Search over biaxial strain in the (100) plane for a target density of Pb2SeS (P4/mmm)

Using LDA in CP2K 2026.2, I searched for the biaxial strain in the (100) plane at which Pb2SeS (P4/mmm) has a density of 8.37 g/cm³, within 0.01 g/cm³. The answer has to come from runs at -0.75, 0, +0.75 and +1.5 %, as I cannot run at any other setting.

I started at -0.75 %, which gives 8.53 g/cm³. The current value is too high. From physics, stretching a crystal usually lowers its density. The next setting is therefore +0.75 %, and there the value is 8.37 g/cm³. The result meets the target of 8.37 g/cm³ within the tolerance, so the search ends after two runs.